The task is to find, among 12 crystals of space group Pm-3m, a crystal with an elastic constant C44 of 47.70 GPa, to within 3.00 GPa, calculating one candidate at a time with PBE in GPAW.

Here is the mean nearest-neighbour distance for each candidate, taken from earlier calculations:

```json
[
  {"candidate": "Sc3InB", "mean nearest-neighbour distance (Å)": 2.5351},
  {"candidate": "K4I3Cl", "mean nearest-neighbour distance (Å)": 3.5048},
  {"candidate": "CaB6", "mean nearest-neighbour distance (Å)": 1.8710},
  {"candidate": "Sc3AlC", "mean nearest-neighbour distance (Å)": 2.4396},
  {"candidate": "Na4I3Cl", "mean nearest-neighbour distance (Å)": 3.1845},
  {"candidate": "Hf4C3N", "mean nearest-neighbour distance (Å)": 2.3154},
  {"candidate": "Ag4I3Cl", "mean nearest-neighbour distance (Å)": 3.0255},
  {"candidate": "Ba4TeSe3", "mean nearest-neighbour distance (Å)": 3.3945},
  {"candidate": "Sc3SnB", "mean nearest-neighbour distance (Å)": 2.5175},
  {"candidate": "Cu4Br3Cl", "mean nearest-neighbour distance (Å)": 2.6792},
  {"candidate": "Ca3AsN", "mean nearest-neighbour distance (Å)": 2.5832},
  {"candidate": "Sb", "mean nearest-neighbour distance (Å)": 3.1083}
]
```

So, going by earlier results for crystals of space group Pm-3m, a larger mean nearest-neighbour distance mostly means a lower elastic constant C44, and that is how the candidate is chosen. First up is Ba4TeSe3, which gives 14.36 GPa. The value is too low. The next choice is therefore Sb, which has a smaller mean nearest-neighbour distance of 3.1083 Å, and its result is 9.82 GPa. For Sb the rule of thumb fails, and the result drifts away from the target. So the mean nearest-neighbour distance isn't everything, and we carry on. Since that is too low, Ca3AsN, with a smaller mean nearest-neighbour distance of 2.5832 Å, is next. Result: 48.06 GPa. This is the one we wanted, and the search ends after three runs.